### Which pressure gives Ca3H2I4 (I4/mmm) the wanted band gap

At what pressure does the band gap of Ca3H2I4 (I4/mmm) come to 1.50 eV within 0.03 eV? I determined this with rVV10 calculations in Quantum ESPRESSO 7.5. The available runs cover 0, 1.5, 3 and 6 GPa and nothing in between.

I start at 0 GPa and get 2.02 eV. My first run used a setting at one end of the available range, and the value came out too high. That left only the settings on one side. I ran 3 GPa next, and it gave 1.71 eV. A straight line through the last two runs reaches the target at about 5.0 GPa. The nearest setting available is 6 GPa, which gives 1.51 eV. That is close enough, so no further runs were needed.